Calculations with PET-OMat-S in UPET are carried out at several settings of biaxial strain in the (001) plane in order to determine where the volume per atom of Ba2TiSnO6 (P4/mmm) reaches 14.21 Å³, within 0.04 Å³. Calculations are available only at the following settings: 0, +1.5, +3 and +4.5 %.

A first calculation is carried out at 0 %. It gives 13.91 Å³.

With the value too low, the relation that stretching a crystal usually gives it more volume determines the side on which to continue. The run at +1.5 % returns 14.19 Å³.

This result is within the tolerance, and the search ends after two runs.